# Formation energy across crystals of space group R-3m: search for a target value

Among 11 crystals of space group R-3m, we look for one whose formation energy equals −0.29 eV/atom, within 0.05 eV/atom, calculating one candidate after another with PBEsol in VASP.

For each candidate, earlier calculations supply the mean nearest-neighbour distance, shown in the table that follows.

| candidate | mean nearest-neighbour distance (Å) |
|---|---|
| Zr2HfB6 | 2.05 |
| LuAl2CNO | 1.99 |
| Mg6As3P | 2.61 |
| Zn3Ga2 | 2.62 |
| Sn2SeO3 | 2.21 |
| Co3Ru | 2.46 |
| Ge3SnTe4 | 2.98 |
| Fe3Co3O8 | 1.89 |
| CoNiMo2Si2 | 2.37 |
| TiWC2 | 2.15 |
| CrAl2FeCo4 | 2.43 |

The choice follows a trend in earlier results for crystals of space group R-3m: where the mean nearest-neighbour distance is larger, the formation energy is mostly higher as well.

For the first candidate, Co3Ru, the calculation yields a formation energy of 0.15 eV/atom. The result lies above the target. We move to a smaller mean nearest-neighbour distance and take TiWC2 (2.15 Å), which yields −0.51 eV/atom. A linear estimate from the last two results points to a mean nearest-neighbour distance near 2.25 Å. The closest remaining candidate is Sn2SeO3, at 2.21 Å, and it yields −1.26 eV/atom. The value for Sn2SeO3 departs from the target instead of approaching it, so the mean nearest-neighbour distance alone does not guide the search reliably. Further candidates follow. Since the value is too low, the next choice is CrAl2FeCo4, with a larger mean nearest-neighbour distance of 2.43 Å. The calculation returns −0.29 eV/atom. That identifies the crystal in question, which ends the search after four runs.